Selecting from crystals of space group R-3c that contain oxygen by shear modulus

The question is which of 9 crystals of space group R-3c that contain oxygen has a shear modulus of 58.3 GPa, within 3.0 GPa. The shear modulus is calculated for one candidate at a time with SevenNet-0 in SevenNet. The following table gives, for each candidate, the formation energy taken from earlier calculations.

```
candidate  formation energy (eV/atom)
NaNO3                          −0.996
Rb3CuO2                        −1.008
CuOsO3                         −0.747
Tl2O3                          −0.683
CuBiO3                         −0.814
LiTaO3                         −2.733
AlInO3                         −2.215
NbCuO3                         −1.837
TiZnO3                         −2.364
```

For crystals of space group R-3c that contain oxygen, the shear modulus is mostly lower where the formation energy is higher, according to earlier results. This relation informs the selection.

Beginning with Tl2O3, the calculation yields a shear modulus of 29.7 GPa. As the value is too low, a candidate with a lower formation energy is selected, namely NbCuO3, with −1.837 eV/atom. Its result is 55.6 GPa. The result matches the target of 58.3 GPa within the tolerance, so this crystal is the one sought, found after two runs.